The question here is which of 12 crystals of four elements reaches a volume per atom of 18.24 Å³, within 0.40 Å³. Candidates are calculated one after the other with SevenNet-l3i5, using SevenNet 0.13.0.

The search uses the mean atomic mass of each candidate, already known and given in this table.

```
candidate	structure	mean atomic mass (u)
BaNb2PbO6	P4/mmm	63
Ga3InSb2P2	Fmm2	79
BaHfO2F2	R3m	64
Ba3Ti2PbO9	Amm2	57
NbCo2MoSi2	Pmn2_1	60
ZrHfNb2O8	C222	49
Zn2SnTeSe2	P-3m1	89
BaHfSO2	P4/mmm	76
Ba2CaMoO6	Fm-3m	51
SrSnB2O6	R-3	32
ZnCdW2O8	P2	56
HfTa2Nb3N6	Amm2	75
```

The choice of candidates is guided by earlier results for crystals of four elements. In these, a higher mean atomic mass has mostly come with a larger volume per atom. The search begins with ZnCdW2O8, which gives 12.45 Å³. The last result is too low, so a crystal with a higher mean atomic mass is next: HfTa2Nb3N6, whose mean atomic mass is 75 u. It gives 11.01 Å³. With HfTa2Nb3N6, the result went the wrong way. This shows that the mean atomic mass is not the only factor, and the search continues from here. To bring the result up, the search picks a crystal with a higher mean atomic mass: Zn2SnTeSe2 (89 u). It gives 23.42 Å³. By a linear estimate from the last two results, the target corresponds to a mean atomic mass near 83 u. The closest remaining candidate is Ga3InSb2P2 (79 u), which yields 26.42 Å³. Contrary to the rule of thumb, Ga3InSb2P2 moved the result away from the target. The mean atomic mass alone does not decide the outcome, and the search goes on. To bring the result down, the search picks a crystal with a lower mean atomic mass: BaHfSO2 (76 u). It gives 18.38 Å³. The search stops here, since this crystal is the one that was looked for.